The aim was to find the biaxial strain in the (0001) plane at which the minimum direct gap of Si7SnC8 (P3m1) reached 2.583 eV, within 0.010 eV. This was answered with GFN1-xTB calculations in tblite. Only the settings -1.6, -0.8, 0, +0.8 and +1.6 % were available for the runs.

The run at 0 % came first and gave 2.563 eV.

The result fell short of the target, but a single run gave no direction. A second run at -0.8 % gave 2.506 eV.

Since the last step went the wrong way, +0.8 %, on the opposite side, was tried next. It gave 2.612 eV.

Neither 0 % nor +0.8 %, adjacent among the available settings, gave a result within the tolerance, although 2.583 eV lay between their results. Interpolating linearly between the two suggested about +0.33 %. The better result came from 0 %, with 2.563 eV.